### A prescribed mean nearest-neighbour distance for LaScO3 (P6_3/mmc) and the strain along [0001] under uniaxial stress required to reach it

The aim is to find the strain along [0001] under uniaxial stress that brings the mean nearest-neighbour distance of LaScO3 (P6_3/mmc) to 2.140 Å, within 0.001 Å. This is done by a sequence of calculations with PBEsol in VASP 6.6.1. The settings open to calculation are restricted to 0, +1, +2 and +3 %.

The first run, at 0 %, gives 2.122 Å. Because the current result is too low and stretching a crystal usually moves its atoms apart, the search proceeds to +2 %. The value found there is 2.133 Å. A linear estimate from the last two runs places the target at about +3.3 %. The run is therefore made at +3 %, the nearest available setting, and yields 2.140 Å. With this result the target of 2.140 Å is reached within the tolerance, and the search is ended.